**Target uniaxial stress of GaCuTe2 (I-42d) reached through the strain along [001] under uniaxial stress**

Calculations with PBE in GPAW 26.7.0 are used to find the strain along [001] under uniaxial stress at which GaCuTe2 (I-42d) has a uniaxial stress of −0.4 GPa, to within 0.1 GPa. Calculations are available for -1.5, -0.75, +0.75 and +1.5 % only.

Starting at −1.5 %, a value of −0.6 GPa is obtained.

So far the value is too low. +0.75 % is tried next, since more stretching needs more tensile stress. It gives 0.3 GPa.

A linear estimate from the last two runs places the target at about −1.00 %, so the nearest available setting, −0.75 %, is used. It gives −0.3 GPa.

With this, the tolerance is satisfied. In total, three runs were made.